This search looks for the share of Si replaced by Ge that gives PdPtSi2 (Pmc2_1) a lattice parameter c of 5.5803 Å, within 0.0030 Å. All runs use r2SCAN in VASP 6.6.1. Runs can only be done at the following settings: 0, 6.25, 12.5 and 25 %.

We start at 25 % and get 5.6431 Å.

With the first run at one end of the range and its value too high, the remaining choices all lie on one side. Running 12.5 % gives 5.6185 Å.

The last step went the right way but not far enough, so we go further, to 6.25 %. It gives 5.5982 Å.

Drawing a straight line through the last two results puts the target near 0.7 %. We run the closest setting, 0 %, and get 5.5821 Å.

This is close enough to the target of 5.5803 Å, which ends the search after four runs.